Using rSCAN in GPAW 26.7.0, we calculate the longitudinal speed of sound of 11 crystals of two elements one by one until one comes within 0.2 km/s of 3.8 km/s. For each candidate, the mean nearest-neighbour distance is already known from earlier calculations:

| candidate | structure | mean nearest-neighbour distance (Å) |
|---|---|---|
| TlCl | rock salt | 3.20 |
| BaSe | rock salt | 3.33 |
| BaTe | rock salt | 3.54 |
| BaS | rock salt | 3.22 |
| TlBr | rock salt | 3.33 |
| PbSe | rock salt | 3.09 |
| BaO | rock salt | 2.78 |
| RbBr | rock salt | 3.46 |
| AlAs | zinc blende | 2.46 |
| GaP | R-3m | 2.30 |
| AlN | rock salt | 2.02 |

Among crystals of two elements, a larger mean nearest-neighbour distance has mostly gone together with a lower longitudinal speed of sound in earlier results, which helps guide the choice here. Our first calculation is for BaS. The result is 4.3 km/s. That is too high. The next candidate, BaSe, has a larger mean nearest-neighbour distance (3.33 Å) and gives 3.8 km/s. This crystal meets the target of 3.8 km/s within the tolerance, and the search ends.